Finding the shear strain between [001] and [010] that gives BaTi2PbO6 (Pmm2) a set mean nearest-neighbour distance

Find, with PBEsol in GPAW, the shear strain between [001] and [010] that gives BaTi2PbO6 (Pmm2) a mean nearest-neighbour distance of 2.0332 Å within 0.0007 Å. Runs can be made at 0, +1.5, +3 and +4.5 % only.

At 0 %: 2.0427 Å.

Since the first run, at an end setting, already gave a value that is too high, only one side is left. Next: +3 %, giving 2.0328 Å. The result is close enough to 2.0332 Å, so the search is complete after two runs.